This study seeks the share of Hf replaced by Zr that brings the longitudinal speed of sound of Hf4NbC3N2 (Imm2) to 7.7 km/s, within 0.1 km/s, by means of PET-MAD-S 1.6 calculations with UPET. In the present work, only the settings 25, 50, 75 and 100 % were accessible to calculation.

An initial calculation at 25 % yields 6.4 km/s.

A result that is too low at the outermost setting leaves only one direction open. The subsequent run therefore used 50 %, for which the value was 6.8 km/s.

The change was in the correct direction yet insufficient. Continuing to 75 % yields 7.3 km/s.

From a linear estimate through the last two points, the target is expected near 95 %. We therefore run at 100 %, the closest available setting, and obtain 8.0 km/s.

The target of 7.7 km/s lies between the results for 75 % and 100 %, which are neighbouring settings, but neither result falls within the tolerance. The closer of the two is 100 %, at 8.0 km/s. Linear interpolation between them reaches the target at approximately 89 %.